Task: find the biaxial strain in the (001) plane at which the volume per atom of Co7Pt (Fm-3m) reaches 11.187 Å³ within 0.010 Å³, using PBEsol calculations in VASP. Runs are possible only at 0, +1, +2 and +3 %.

First, at 0 %, the result is 11.091 Å³.

The value is too low. Since stretching a crystal usually gives it more volume, the next setting is +2 %, which gives 11.263 Å³.

Drawing a straight line through the last two results gives roughly +1.1 %. The closest setting, +1 %, yields 11.180 Å³.

This is within the tolerance of the target, so the search ends.

The runs are listed below in the order in which they were made.

```
strain (%)  volume per atom (Å³)
0                         11.091
2                         11.263
1                         11.180
```